**The pressure that gives AlP (zinc blende) a chosen Poisson's ratio**

At what pressure does AlP (zinc blende) have a Poisson's ratio of 0.3319, within 0.0030? PBEsol runs in Quantum ESPRESSO are used to find out. At 0, 2, 4, 6 and 8 GPa a run is possible, and at no other setting.

Run one: 0 GPa, giving 0.2751. Run one took an extreme setting and fell short. Settings on one side are all that is left. Trying 2 GPa gives 0.2922.

The last two results, joined by a straight line, point to about 6.6 GPa. At 6 GPa, the closest setting, the value is 0.3208. Drawing a straight line through the last two results puts the target at about 7.6 GPa. The run at 8 GPa, the nearest setting, gives 0.3330. Here the search ends, since the result is within the tolerance.